### Reaching a target minimum direct gap in BN (P6_3/mmc) by adjusting the pressure

The target is a minimum direct gap of 3.791 eV for BN (P6_3/mmc), with a tolerance of 0.020 eV. Runs with r2SCAN in Quantum ESPRESSO are made at different values of the pressure until it is met. Before these calculations, all structures had been relaxed with rev-vdW-DF2. The accessible settings are limited to 0, 1.5, 3 and 4.5 GPa.

The search begins at 0 GPa, which yields 4.188 eV. The first run used an extreme setting, and its value was too high. Only settings on one side therefore remain. The next run uses 1.5 GPa. It gives 4.005 eV. A linear estimate from the last two results points to about 3.3 GPa. The closest setting that can be used is 3 GPa. It yields 3.893 eV. A straight line through the last two runs reaches the target at about 4.4 GPa. The nearest available setting is 4.5 GPa, which gives 3.783 eV. With this value the target is reached within the tolerance. The search is complete.